The aim is to find the pressure at which the density of In2SbAs (P-6m2) reaches 7.108 g/cm³, within 0.020 g/cm³. This is determined from PET-MAD-S 1.6 calculations in UPET. Only the following settings can be computed: 0, 1, 2, 3 and 4 GPa.

The first run, at 4 GPa, gives 7.296 g/cm³. The value so far is too high. Since pressure raises the density, the next setting is 3 GPa, which gives 7.198 g/cm³. A straight line through the last two runs reaches the target at about 2.1 GPa. The nearest available setting is 2 GPa, which gives 7.095 g/cm³. The result lies close enough to the target of 7.108 g/cm³, so no further run is needed.